# A step-by-step screen of crystals of space group P-62m for a wanted degree of spin polarisation near the Fermi level

Our question is which of 8 crystals of space group P-62m has a degree of spin polarisation near the Fermi level of 65 %, allowing a tolerance of 3 %. We calculate the degree of spin polarisation near the Fermi level with r2SCAN in VASP, one candidate after another.

The table below lists the mean nearest-neighbour distance of all candidates, taken from calculations done earlier.

```
candidate	mean nearest-neighbour distance (Å)
TiCoGe	2.454
MnFeBi	2.721
Y3CrO6	2.054
MnFeAs	2.429
Sc3TiO6	1.969
Y3MnO6	2.054
MnFeSb	2.625
MnFeP	2.328
```

For crystals of space group P-62m, earlier results suggest that a larger mean nearest-neighbour distance usually goes together with a lower degree of spin polarisation near the Fermi level. This gives us a useful hint about which candidate to try next.

The first candidate is MnFeP, and the calculation gives a degree of spin polarisation near the Fermi level of 17 %.

That falls short of the target, so we move to a smaller mean nearest-neighbour distance and calculate Sc3TiO6 (1.969 Å). The result is 64 %.

This crystal therefore meets the target of 65 % within the tolerance, and the search stops after two runs.